We seek the strain along [010] under uniaxial stress for which the band gap of Li2BeSiO4 (Pc) equals 5.859 eV within 0.006 eV. The calculations are done with PBEsol using Quantum ESPRESSO. Only the settings 0, +0.75, +1.5 and +2.25 % were available for the runs.

At 0 %, the calculation yields 5.989 eV. Since the first setting lies at one end of the range, a result that is too high leaves only one side open. The search moves to +0.75 %. This run gives 5.948 eV.

The last two runs suggest, on a straight line, a setting of about +2.38 %. The closest available choice is +2.25 %, which gives 5.860 eV. The result is within the tolerance. No further runs are needed.